At which pressure does the lattice parameter c of Cu2SeS (P-6m2) come to 16.154 Å, within 0.050 Å? We run SevenNet-0 calculations in SevenNet to find out. At present the workflow accepts just the settings 0, 3, 6, 9 and 12 GPa.

We begin with a run at 0 GPa, which gives 16.945 Å.

The last run leaves the value too high. It is known that pressure usually shortens the lattice parameters. Accordingly, the next run takes 3 GPa, giving 16.659 Å.

By a linear estimate, the target lies at about 8.3 GPa. The run at 9 GPa, the nearest available setting, gives 16.171 Å.

This falls within the tolerance, which completes the search in three runs.